What we want is the share of Te replaced by S at which In2TeC (R3m) has a lattice parameter a of 6.7156 Å, give or take 0.0200 Å. To find it, we run MACE-MPA-0 calculations in MACE. The runs available to us cover 0, 33.3, 66.7 and 100 %, and nothing in between.

First we try 33.3 %, which gives 6.7879 Å. The result is too high. To find out which way to go, we need a second point, taken at 100 %, and it comes out at 6.5579 Å.

If the change were linear, the target would be at about 54 %. Nearest to that is 66.7 %, and the run there gives 6.6702 Å. No available setting works. The target of 6.7156 Å lies between the results for 33.3 % and 66.7 %, two neighbouring settings, yet both miss the tolerance. Of the two, 66.7 % is closest with 6.6702 Å. Drawing a line between them, we would hit the target near 54 %.